# Finding the pressure that gives PdReTe4 (P-3m1) the wanted density

Task: find the pressure at which the density of PdReTe4 (P-3m1) reaches 9.01 g/cm³, within 0.04 g/cm³. Calculations use rev-vdW-DF2 in VASP 6.6.1. The calculations cover 0, 1.5, 3 and 6 GPa. No other settings are available.

Start at 0 GPa. Result: 8.80 g/cm³. The last result was too low. The next step follows because pressure raises the density. It is 1.5 GPa, which gives 9.04 g/cm³. That meets the target of 9.01 g/cm³ within the tolerance. No further runs are needed. For reference, interpolation puts exactly 9.01 g/cm³ at about 1.31 GPa.